### CsO2 (I4/mmm): the pressure for a given volume per atom

The question is which pressure brings the volume per atom of CsO2 (I4/mmm) to 18.9 Å³ within 0.2 Å³. It is answered by runs with PBEsol in GPAW. The available settings are limited to 0, 2, 4 and 6 GPa.

The first run, at 0 GPa, gives 22.3 Å³. So far the value is too high. It is known that pressure lowers the volume per atom. This points to 4 GPa as the next setting. The result is 19.6 Å³. The direction was right, but the step was too small. The next run is at 6 GPa and gives 18.8 Å³. This is within the tolerance. The search ends.

Each run above appears in the table below. The rows follow the order of the runs.

```
pressure (GPa)  volume per atom (Å³)
0                               22.3
4                               19.6
6                               18.8
```